Locating a given net spin moment per atom among crystals that contain nickel

The question addressed was which of 12 crystals that contain nickel would have a net spin moment per atom of 0.67 μB with a tolerance of 0.06 μB. Calculations with PW91 in VASP 6.6.1 were performed on one candidate at a time. These calculations were performed on structures relaxed in advance with PBE.

The table below gives the density of states near the Fermi level of every candidate, as known from previous calculations.

```
candidate            DOS within 0.2 eV of the Fermi level (states/eV per atom)
MnNi2Pt (Pmm2)                                                           0.989
ZnFeNiAu (Pmm2)                                                          0.915
FeNi (C2/m)                                                              0.956
Fe2Co3Ni2 (I4mm)                                                         1.020
Fe2CoNiB4 (Pm)                                                           0.525
Sc2Ni2I3N3 (P-6m2)                                                       0.317
ZnFeNiAg (Pmm2)                                                          0.844
Sc2Ni2Br3N3 (P-6m2)                                                      0.381
MgZnFeNi (Pmm2)                                                          0.637
Fe2Ni (I4/mmm)                                                           0.824
MnFeNi3Pt3 (P4mm)                                                        0.790
MnCoNi3Pt3 (P4mm)                                                        1.218
```

In earlier results for crystals that contain nickel, crystals whose density of states near the Fermi level was higher mostly also had a larger net spin moment per atom. Candidates were chosen with this in mind.

For Fe2Ni, the first candidate, the calculated net spin moment per atom was 1.85 μB. The value lay above the target, so the search moved to a lower density of states near the Fermi level. For Sc2Ni2I3N3, with 0.317 states/eV per atom, the calculation gave 0.13 μB. By a linear estimate from the two latest results, the target corresponds to a density of states near the Fermi level of about 0.476 states/eV per atom. The closest remaining candidate, Fe2CoNiB4 at 0.525 states/eV per atom, yielded 0.16 μB. Being too low, the result led to the choice of MnFeNi3Pt3, a crystal with a higher density of states near the Fermi level of 0.790 states/eV per atom, which yielded 1.17 μB. A straight line through the last two results put the target at a density of states near the Fermi level of about 0.659 states/eV per atom. Of the candidates left, MgZnFeNi came nearest, at 0.637 states/eV per atom, and it gave 0.71 μB. This result identified the crystal that had been sought, after five runs.